**Finding the pressure that gives In2BrN (R3m) a target minimum direct gap**

Goal: the pressure at which In2BrN (R3m) has a minimum direct gap of 1.477 eV, within 0.010 eV. Calculations with GLLB-SC in GPAW. The input structures are PBEsol relaxed structures. Runs are possible only at 0, 1, 2 and 4 GPa.

Start at 0 GPa, giving 1.262 eV. Since the first run already sat at an end of the range and came out too low, the search can only move the other way. 2 GPa gives 1.479 eV. That meets the target of 1.477 eV within tolerance after two runs. Search complete.